Here we search for the biaxial strain in the (0001) plane at which the band gap of GaIn3Se2S2 (P3m1) equals 1.037 eV to within 0.030 eV, using r2SCAN+rVV10 in VASP. The settings we can compute are limited to -3, -2, -1 and 0 %.

The first run, at -2 %, gives 1.442 eV. The value is too high. With a single run we cannot yet tell the direction, so the next run is at -3 %, which gives 1.628 eV.

A linear estimate based on the last two runs gives about +0.2 %. The closest available choice is 0 %, which yields 1.053 eV. That is within the tolerance, so the search stops here.